The aim is to find, among 12 crystals that contain zirconium, one with a mean nearest-neighbour distance of 2.5725 Å (tolerance 0.0300 Å). Each candidate is calculated in turn with LDA in Quantum ESPRESSO 7.5.

For guidance, the known mean atomic mass of every candidate is listed below.

| candidate | structure | mean atomic mass (u) |
|---|---|---|
| ZrN | zinc blende | 52.6 |
| Zr3HfO8 | P4/mmm | 48.3 |
| ZrTaSi2 | P4/mmm | 82.1 |
| ZrTiO4 | Pc | 33.8 |
| ZrTiC2 | P-6m2 | 40.8 |
| ZrGeO4 | P-4m2 | 38.0 |
| BaZr2PbO6 | Amm2 | 62.3 |
| Zr2Ru2AsP | P-6 | 81.7 |
| ZrTiN2 | P3m1 | 41.8 |
| Ba2ZrPbO6 | I4/m | 66.9 |
| ZrSe2 | CdI2 type | 83.1 |
| ZrHfBe10 | P6/mmm | 30.0 |

In crystals that contain zirconium, the mean atomic mass and mean nearest-neighbour distance have mostly moved together in earlier results: a higher mean atomic mass, a larger mean nearest-neighbour distance. That is used to pick the next candidate.

1. First candidate: ZrHfBe10, with a mean nearest-neighbour distance of 2.2032 Å.
2. Since the value is too low, a higher mean atomic mass is needed. BaZr2PbO6, with 62.3 u, gives 2.1452 Å.
3. The result for BaZr2PbO6 moved away from the target, against the rule of thumb, so mean atomic mass is not the only factor. Since the value is too low, a higher mean atomic mass is needed. ZrTaSi2, with 82.1 u, gives 2.5785 Å.

This crystal meets the target within the tolerance. Total: three runs.